This search looks for the pressure that brings the lattice parameter a of AlNi (CsCl type) to 2.818 Å, to within 0.003 Å, using EAM calculations in LAMMPS 22 Jul 2025. Calculations can be performed at 0, 2.5, 5 and 10 GPa only.

The first run, at 0 GPa, gives 2.832 Å. It is known that pressure usually shortens the lattice parameters. As the value so far is too high, 5 GPa is the appropriate next setting. It yields 2.805 Å. The last two runs define a straight line that meets the target at about 2.6 GPa. The nearest possible setting, 2.5 GPa, yields 2.818 Å. The target of 2.818 Å is met within the tolerance after three runs.